## The pressure at which NaZnCO3F (P-6m2) attains a prescribed density

For NaZnCO3F (P-6m2), the pressure is sought at which the density equals 3.773 g/cm³ within a tolerance of 0.010 g/cm³. The calculations use r2SCAN in VASP. At settings other than 0, 2, 4 and 6 GPa, no runs could be done.

A first run is made at 0 GPa. It gives 3.551 g/cm³. The current result is too low, and pressure raises the density. This fixes the side on which the next setting is chosen. At 2 GPa the calculation gives 3.629 g/cm³. By a linear estimate based on the last two runs, the target lies at about 5.7 GPa. The next run is therefore at 6 GPa, with the result 3.768 g/cm³. This result is close enough to the target of 3.773 g/cm³, so the search stops here, after three runs in total.